For SrSb2O6 (P-31m), where does the band gap hit 2.81 eV, to within 0.01 eV, as we vary the strain along [0001] under uniaxial stress? We find out with PBEsol in VASP. What we have to work with is a fixed set of settings, namely -3, -2, -1 and 0 %.

Beginning at −2 %, the result is 2.85 eV. That is too high, and from a single run we can't tell which way to move, so the second run goes at 0 %. It gives 2.91 eV. Following a straight line through the last two results lands us near −3.3 %. Running at the closest setting, −3 %, we get 2.81 eV. That result is within the tolerance, and the search ends.

To keep track of everything, the table below collects every run described above, in the order it was made.

| strain (%) | band gap (eV) |
|---|---|
| −2 | 2.85 |
| 0 | 2.91 |
| −3 | 2.81 |